Which of 12 crystals that contain hydrogen has a Young's modulus of 163.42 GPa, within 6.00 GPa? We calculate the Young's modulus for one candidate at a time, using r2SCAN+rVV10 in VASP.

Earlier calculations provide a useful starting point. The table lists the mean nearest-neighbour distance of every candidate.

| candidate | mean nearest-neighbour distance (Å) |
|---|---|
| LuHS (P4/nmm) | 2.43 |
| NiH2O2 (P-3m1) | 1.19 |
| MgH2O2 (P-3m1) | 1.19 |
| HC (P-3m1) | 1.11 |
| LaHS (P4/nmm) | 2.64 |
| H4BrN (P-43m) | 1.26 |
| CsH (rock salt) | 3.15 |
| RbH (rock salt) | 2.98 |
| SiH (P-3m1) | 1.49 |
| CdH2O2 (P-3m1) | 1.24 |
| MnH2O2 (P-3m1) | 1.21 |
| CaH2O2 (P-3m1) | 1.25 |

Among crystals that contain hydrogen, a larger mean nearest-neighbour distance has mostly gone with a lower Young's modulus in earlier results. This helps us decide which candidate to try.

The first candidate is RbH, which gives 21.86 GPa. The value is below the target. We therefore choose HC, which has a smaller mean nearest-neighbour distance of 1.11 Å, and obtain 169.37 GPa. The result lies within the tolerance, so we have found the crystal we wanted after two runs.